### Tuning the density of Al6CuPt2 (I4/mmm) by biaxial strain in the (001) plane

The density of Al6CuPt2 (I4/mmm) should come to 6.769 g/cm³, within 0.007 g/cm³. I search over the biaxial strain in the (001) plane, with r2SCAN+SOC in the unnamed code. The available settings are -0.75, 0, +0.75 and +1.5 %, and nothing in between.

Starting point 0 %. Result: 6.817 g/cm³. So far the result is too high. I know that stretching a crystal usually lowers its density. That points to +1.5 %, and there I got 6.719 g/cm³. A straight line through the last two runs reaches the target at about +0.73 %. The nearest setting available is +0.75 %, which gives 6.769 g/cm³. This result is within the tolerance, so no further runs are needed.